We sought, among 11 crystals of two elements, a crystal with a c-axis phonon-limited resistivity at 300 K of 12.30 μΩ cm, within 1.00 μΩ cm. The c-axis phonon-limited resistivity at 300 K was calculated for one candidate at a time with PBEsol in the unnamed plane-wave code. The Drude plasma energy of each candidate, as known from earlier calculations, is listed in the table below.

| candidate | Drude plasma energy (eV) |
|---|---|
| RuB2 (P6_3/mmc) | 3.582 |
| TiW2 (I4/mmm) | 6.429 |
| Ti2N (I4_1/amd) | 3.046 |
| SrGa4 (I4/mmm) | 4.714 |
| CuRh (P3m1) | 5.830 |
| TaSi2 (I4/mmm) | 5.666 |
| TiP (NiAs type) | 3.878 |
| Ta3W2 (I4/mmm) | 7.357 |
| Ti2Mo3 (R-3m) | 4.362 |
| Nb2W3 (I4/mmm) | 7.306 |
| NbNi3 (I4/mmm) | 4.204 |

For crystals of two elements, earlier calculations indicate that the c-axis phonon-limited resistivity at 300 K is mostly lower where the Drude plasma energy is higher. This relation informed the order in which candidates were examined.

For SrGa4, taken first, the result is 41.51 μΩ cm. As the result exceeds the target, we turned to Ta3W2, whose Drude plasma energy is higher (7.357 eV). The calculated value is 11.72 μΩ cm. This crystal is therefore the one sought, and the search ends here.